Which of the 8 crystals of space group C2/m has a shear modulus of 76.51 GPa, within 4.00 GPa? We calculate the shear modulus of one candidate after another with PET-OMat-S in UPET. Earlier calculations provide the formation energy for each of the candidates, which we collect in the table below.

| candidate | formation energy (eV/atom) |
|---|---|
| Zr7HfC8 | -0.926 |
| ZnCd2C3N6 | -0.024 |
| Y2Sc3InN6 | -1.496 |
| Ta6CN2 | -0.787 |
| V2Co3Cu3 | 0.005 |
| Na2LiBi3S6 | -0.740 |
| Fe3Ni5Pt2 | -0.088 |
| Y2InN3 | -1.106 |

Among crystals of space group C2/m, a higher formation energy has mostly gone together with a lower shear modulus in earlier results. This trend, which we apply only within crystals of space group C2/m, guides our choice.

1. For the first candidate, ZnCd2C3N6, the calculation gives 26.08 GPa.
2. As this falls short, the next choice is Na2LiBi3S6, whose formation energy of -0.740 eV/atom is lower, and its result is 22.88 GPa.
3. The result for Na2LiBi3S6 moved away from the target, against the rule of thumb, so the formation energy is not all that counts. The search continues nonetheless. Since the result is below the target, we turn to a crystal with a lower formation energy, namely Y2Sc3InN6 (-1.496 eV/atom). It gives 114.15 GPa.
4. A linear estimate based on the last two results gives a formation energy of about -1.184 eV/atom, and Y2InN3, with -1.106 eV/atom, is closest among the remaining candidates. Its result is 80.41 GPa.

This crystal satisfies the target of 76.51 GPa, which ends the search.